Target: an elastic constant C12 of 31 GPa, within 3 GPa, among 12 crystals that contain cadmium. Candidates are computed one by one using rev-vdW-DF2 in VASP.

Earlier calculations give the volume per atom of each candidate:

```
candidate          volume per atom (Å³)
CdPb2Br6 (P3m1)                    33.0
Al2CdSnO6 (P-3m1)                  11.8
Cd3H4O5 (P-3m1)                    10.8
CdSe (P6_3/mmc)                    27.7
CdO (wurtzite)                     16.7
CdH2O2 (P-3m1)                     10.0
CdTe (wurtzite)                    35.4
Cd2TeSe (P4/mmm)                   25.7
CdPb2Cl6 (P3m1)                    28.6
CdIBr (P3m1)                       32.6
CdPb2I6 (P3m1)                     40.0
CdSe (NiAs type)                   23.5
```

Following earlier results for crystals that contain cadmium, in which a larger volume per atom mostly came with a lower elastic constant C12, the choice is made accordingly.

First up is CdSe (P6_3/mmc): 59 GPa. Above the target, hence CdPb2I6 next, whose volume per atom of 40.0 Å³ is larger. Result: 13 GPa. By a straight line through the last two results, the target lies at a volume per atom of about 35.2 Å³. The closest remaining crystal, CdTe (35.4 Å³), gives 32 GPa. The result is within tolerance, so this is the crystal sought, and the search ends after three runs.